The maximum zone-centre phonon frequency without LO shift of SnSiO4 (Cmmm) is to be brought to 888 cm⁻¹, within 3 cm⁻¹, by choosing the biaxial strain in the (001) plane. PBEsol calculations in the unnamed plane-wave code are used. Calculations are available only at -3, -2, -1 and 0 %.

The search starts at 0 %. This gives 826 cm⁻¹.

A result that is too low at an extreme setting leaves settings on one side only. The search therefore continued with −1 %. This run gave 847 cm⁻¹.

The last two runs define a straight line. It meets the target at about −3.0 %. The next run is at −3 %, the nearest setting. The result is 889 cm⁻¹.

The result lies within the tolerance. No further runs were needed.